**Finding the biaxial strain in the (0001) plane that gives Nb2C (CdI2 type) a target in-plane stress**

Question: at which biaxial strain in the (0001) plane does the in-plane stress of Nb2C (CdI2 type) reach -3.7 GPa, within 0.5 GPa? Calculations with PBEsol in the unnamed code answer it. Settings are limited to -1, -0.5, +0.5 and +1 %.

At -0.5 %, the first run gives -2.5 GPa. The current result is too high. This points to -1 %, because more stretching needs more tensile stress, and the run at -1 % gives -5.2 GPa. Between the neighbouring settings -1 % and -0.5 % the result crosses the target -3.7 GPa, yet both miss the tolerance. -0.5 % is the closest, at -2.5 GPa, and a straight line between the two results meets the target at roughly -0.72 %.